Screening crystals of space group P-3m1 for a target phonon-limited resistivity at 300 K

Target: a phonon-limited resistivity at 300 K of 18.84 μΩ cm, within 0.80 μΩ cm, among 13 crystals of space group P-3m1. Each candidate is calculated separately with PBEsol in the unnamed plane-wave code.

For each candidate, the Drude plasma energy from earlier calculations is as follows.

| candidate | Drude plasma energy (eV) |
|---|---|
| Hf2TaC3 | 5.203 |
| Zr2PC | 3.704 |
| Zr2HfC3 | 3.270 |
| Ta2NbC3 | 7.541 |
| Ti2VC3 | 4.117 |
| Zr2TaC3 | 5.099 |
| AgAuSn2 | 7.221 |
| Zr2HfN3 | 8.202 |
| Hf2CN | 4.561 |
| Ti2TaC3 | 5.232 |
| Nb2Mo | 8.185 |
| PdPtTe4 | 5.235 |
| Ti3C2 | 3.110 |

Past results on crystals of space group P-3m1 point one way. A higher Drude plasma energy usually comes with a lower phonon-limited resistivity at 300 K, and that helps decide what to try.

1. Starting with Nb2Mo, the calculated phonon-limited resistivity at 300 K is 7.64 μΩ cm.
2. The result is below the target, so the next candidate should have a lower Drude plasma energy. AgAuSn2 has 7.221 eV and comes out at 11.08 μΩ cm.
3. The last two results, joined by a straight line, point to a Drude plasma energy of about 5.046 eV. Among the candidates left, Zr2TaC3 is nearest, with 5.099 eV, and gives 19.13 μΩ cm.

Done. Zr2TaC3 comes out at 19.13 μΩ cm, within range of 18.84 μΩ cm. That took three runs.